The aim is to find the biaxial strain in the (111) plane at which the volume per atom of ZrN (rock salt) comes to 11.55 Å³, within 0.02 Å³, using HSE06 calculations in the unnamed code. Calculations can be carried out only at the following settings: -2.4, -1.6, -0.8 and 0 %.

The search starts at 0 %, which gives 11.87 Å³. Physically, stretching a crystal usually gives it more volume. The value so far being too high, the next run uses −1.6 % and produces 11.66 Å³.

From a linear estimate through the last two runs, the target lies near −2.44 %. The run at −2.4 %, the closest available, gives 11.54 Å³. The search is complete, since this value is within the tolerance.